We look for the share of Na replaced by Li that brings the band gap of NaCNO (R3m) to 5.92 eV (tolerance 0.02 eV), calculating with HSE06@PBE in GPAW 26.7.0. All calculations start from structures relaxed with PBE. Runs are restricted to 0, 33.3, 66.7 and 100 %, and no other settings can be requested.

We start at 0 % and obtain 5.82 eV.

Since the first run already sat at the end of the range and fell short of the target, only settings on one side are left. Next is 66.7 %: 6.04 eV.

A linear estimate from the last two points puts the target near 30 %. We run at 33.3 %, the closest setting, and get 5.92 eV.

That is close enough to the target of 5.92 eV, and no further runs are needed.